At which biaxial strain in the (001) plane does the density of Si2GeN4 (Pm) come to 3.96 g/cm³, within 0.01 g/cm³? This question is answered here with PBEsol calculations in VASP 6.6.1. Only the settings -1.5, 0, +1.5 and +3 % were available for the runs.

At -1.5 %, the first calculation gives 4.03 g/cm³. Physics gives a clear hint here: stretching a crystal usually lowers its density. With the value too high, the next setting to try was 0 %, and it produced 3.96 g/cm³. That is within the tolerance, so this run concluded the search.